## Finding the pressure that gives Al7As2P3N2 (Cm) a target band gap

For Al7As2P3N2 (Cm), the pressure is varied until the band gap comes to 0.777 eV within 0.007 eV. Runs use CP2K with LDA. Only the settings 0, 1.5, 3 and 6 GPa are available for runs.

A first run at 0 GPa yields 0.859 eV.

The first run was made at an end of the range, and its value exceeds the target. This leaves settings on one side only, and 3 GPa, run next, gives 0.782 eV.

This meets the target 0.777 eV within the tolerance. The search ends here, after two runs.